Matching a wanted lattice parameter c for AlN (wurtzite) by adjusting the share of Al replaced by Ga

Question: at which share of Al replaced by Ga does the lattice parameter c of AlN (wurtzite) reach 5.057 Å, within 0.010 Å? We answer it with calculations using PBEsol in the unnamed plane-wave code. The available settings are 0, 33.3, 66.7, 83.3 and 100 %. There are no runs at any other setting.

The first calculation, at 66.7 %, yields 5.128 Å. Too high, and one run alone gives no direction. At 0 % the result is 4.984 Å.

A straight line through the last two runs reaches the target at about 34 %. The nearest available setting is 33.3 %, which gives 5.062 Å. Inside the tolerance. The search finishes after three runs.

The table lists every run described above, in the order in which they were made.

| share replaced (%) | c (Å) |
|---|---|
| 66.7 | 5.128 |
| 0 | 4.984 |
| 33.3 | 5.062 |